**Locating the biaxial strain in the (0001) plane at which Si3N4 (P31c) reaches a target volume per atom**

This section describes a search: at which biaxial strain in the (0001) plane does the volume per atom of Si3N4 (P31c) come to 10.91 Å³, within 0.03 Å³? The calculations were done with PBEsol, using VASP. Keep in mind that calculations can be run only at 0, +1, +2 and +3 %, so the answer has to be one of these settings.

A first run at 0 % yields 10.53 Å³.

The result so far is too low, and stretching a crystal usually gives it more volume. On that basis the search continues with +1 %, which returns 10.68 Å³.

A linear estimate from the last two runs puts the target near +2.5 %. We run at +3 %, the closest setting available, and get 11.00 Å³.

The last two points, joined by a straight line, suggest about +2.4 %. We take the nearest available setting, +2 %, which gives 10.84 Å³.

Neither +2 % nor +3 % gives a result within the tolerance, although the target of 10.91 Å³ lies between them and they are adjacent among the available settings. The closer of the two is +2 %, with 10.84 Å³. Drawing a straight line between their results gives an estimate of about +2.4 % for the target.